# Finding a crystal with a set formation energy among crystals that contain nitrogen

We search 12 crystals that contain nitrogen for a formation energy of -1.2531 eV/atom, within 0.0600 eV/atom, running PBE in Quantum ESPRESSO for one candidate at a time.

The candidates and their volume per atom, as found in earlier calculations, are these:

<table>
<tr><th>candidate</th><th>volume per atom (Å³)</th></tr>
<tr><td>Ga2PN (P-4m2)</td><td>16.0</td></tr>
<tr><td>Sc5GaN6 (P-62m)</td><td>13.2</td></tr>
<tr><td>Y2ScInN4 (R3m)</td><td>13.5</td></tr>
<tr><td>TiSiN2 (R-3m)</td><td>8.7</td></tr>
<tr><td>YSc2Ga2N5 (R-3m)</td><td>11.4</td></tr>
<tr><td>TaNb4N5 (P-6m2)</td><td>10.9</td></tr>
<tr><td>HgSiPN (P3m1)</td><td>17.7</td></tr>
<tr><td>Nb3MoN4 (P-6m2)</td><td>10.7</td></tr>
<tr><td>Nb5CN4 (I4/m)</td><td>10.9</td></tr>
<tr><td>Al3AsN2 (Cmc2_1)</td><td>13.8</td></tr>
<tr><td>Ga4AsN3 (Pmm2)</td><td>14.1</td></tr>
<tr><td>W4SN (I-4m2)</td><td>14.0</td></tr>
</table>

The choice is guided by earlier results for crystals that contain nitrogen, where a larger volume per atom mostly went along with a higher formation energy. First up is Sc5GaN6, which gives -1.5282 eV/atom. Because the result is too low, W4SN is calculated next. Its volume per atom of 14.0 Å³ is larger, and it yields 0.4506 eV/atom. A linear estimate based on the last two results gives a volume per atom of about 13.3 Å³. The closest remaining candidate, Y2ScInN4 with 13.5 Å³, gives -1.2325 eV/atom. The result is close enough to -1.2531 eV/atom, so we have found the crystal we were after.